# Finding a target maximum zone-centre phonon frequency without LO shift among crystals of space group P4/mmm

Among 13 crystals of space group P4/mmm, we look for one whose maximum zone-centre phonon frequency without LO shift equals 330.0 cm⁻¹, within 20.0 cm⁻¹, calculating one candidate after another with PET-MAD-S 1.6 in UPET.

Below, each candidate appears with its known mean atomic mass.

<table>
<tr><th>candidate</th><th>mean atomic mass (u)</th></tr>
<tr><td>CaMg2Pb</td><td>74</td></tr>
<tr><td>NbMoN2</td><td>54</td></tr>
<tr><td>RbBr2Cl</td><td>70</td></tr>
<tr><td>TiTaNbAl5</td><td>57</td></tr>
<tr><td>ZnPd</td><td>86</td></tr>
<tr><td>AuPd</td><td>152</td></tr>
<tr><td>Cs2AuPCl6</td><td>71</td></tr>
<tr><td>LaH2F</td><td>40</td></tr>
<tr><td>Ta6PtRh</td><td>173</td></tr>
<tr><td>HfTaC2</td><td>96</td></tr>
<tr><td>Cs2AgAsBr6</td><td>93</td></tr>
<tr><td>Cs2AgAsCl6</td><td>66</td></tr>
<tr><td>Sc3GaN4</td><td>33</td></tr>
</table>

Among crystals of space group P4/mmm, a higher mean atomic mass mostly goes with a lower maximum zone-centre phonon frequency without LO shift, according to earlier results. The search uses this to choose among the candidates. The first candidate is Sc3GaN4, with a maximum zone-centre phonon frequency without LO shift of 685.4 cm⁻¹. Too high, so we turn to ZnPd, whose mean atomic mass of 86 u is higher. It gives 199.5 cm⁻¹. The last two results suggest, by a linear estimate, a mean atomic mass of about 72 u, so the next candidate is Cs2AuPCl6 (71 u). Its result is 259.4 cm⁻¹. Joining the last two results by a straight line gives a mean atomic mass of roughly 53 u. We take NbMoN2 (54 u), the nearest candidate left, and obtain 367.4 cm⁻¹. A linear estimate from the last two results points to a mean atomic mass near 60 u. The closest remaining candidate is TiTaNbAl5, at 57 u, and it yields 318.5 cm⁻¹. This meets the target of 330.0 cm⁻¹, and the search stops after five runs.